Choice of a crystal with a prescribed band gap from sheets that contain hafnium

The question here is which of 10 sheets that contain hafnium has a band gap of 0.232 eV, within 0.020 eV. I calculated the band gap for one candidate at a time with LDA in VASP 6.6.1. Earlier calculations provide the following values of the mean nearest-neighbour distance for the candidates.

\begin{tabular}{lrr}
\hline
candidate & form & mean nearest-neighbour distance (Å) \\
\hline
HfTe2 & 2 layers & 2.84 \\
Hf3SnTe4Se4 & single layer & 2.70 \\
HfSnSe2S2 & single layer & 2.56 \\
HfSeS & 3 layers & 2.55 \\
ZrHfSeO5 & single layer & 1.92 \\
Hf4Se5S3 & single layer & 2.56 \\
HfSnSe4 & single layer & 2.65 \\
HfSe2 & 2 layers & 2.64 \\
Hf3TeSeS4 & single layer & 2.56 \\
HfMoS4 & single layer & 2.42 \\
\hline
\end{tabular}

The choice was guided by earlier results for sheets that contain hafnium, in which a larger mean nearest-neighbour distance mostly came with a smaller band gap.

A first calculation for Hf3SnTe4Se4 gave 0.000 eV. The value was too low. HfSeS has a smaller mean nearest-neighbour distance (2.55 Å) and gave 0.380 eV. I estimated the required mean nearest-neighbour distance at about 2.61 Å with a straight line through the last two points. HfSe2, at 2.64 Å, was the closest match left and gave 0.219 eV. This crystal is the one that was sought, and the search ended after three runs.